The question addressed here is what biaxial strain in the (0001) plane gives ZnTe (wurtzite) a volume per atom of 31.07 Å³, to within 0.05 Å³. Each step is a calculation with PBE, carried out in SIESTA. The available settings are limited to 0, +0.8, +1.6 and +2.4 %.

The first run, at +0.8 %, gives 30.71 Å³. The value so far is too low. Since stretching a crystal usually gives it more volume, the next run used +2.4 %, which gave 31.41 Å³. The last two runs, joined by a straight line, point to about +1.62 %. Taking the nearest available setting, +1.6 %, gives 31.06 Å³. This meets the target within the tolerance, and the search finished after three runs.